Searching crystals of space group I4/mmm that contain tungsten for a wanted formation energy

This entry follows a search through 14 crystals of space group I4/mmm that contain tungsten for a formation energy of 0.92 eV/atom, within 0.03 eV/atom. Each candidate is calculated in turn with PBE, using GPAW. Here is the mean nearest-neighbour distance for each candidate, taken from earlier calculations.

| candidate | mean nearest-neighbour distance (Å) |
|---|---|
| WSi2 | 2.6160 |
| WGe2 | 2.7034 |
| Ta2WC3 | 2.2097 |
| Zr2WC3 | 2.2254 |
| Al3W | 2.7154 |
| NbW2 | 2.7691 |
| Ni2W | 2.5293 |
| WAs2 | 2.6788 |
| Ti2WC3 | 2.1514 |
| TiAl2W | 2.7586 |
| Hg3W | 2.9291 |
| V2WC3 | 2.0613 |
| TaW2 | 2.7687 |
| WMo2 | 2.7421 |

Among crystals of space group I4/mmm that contain tungsten, a larger mean nearest-neighbour distance has mostly gone with a higher formation energy in earlier results, and the search uses that as a guide.

First up is Ni2W. Its formation energy comes out at -0.03 eV/atom. Since that is too low, we pick Hg3W, whose mean nearest-neighbour distance is larger at 2.9291 Å. Its result is 0.94 eV/atom. This crystal is the one we were after, and the search ends.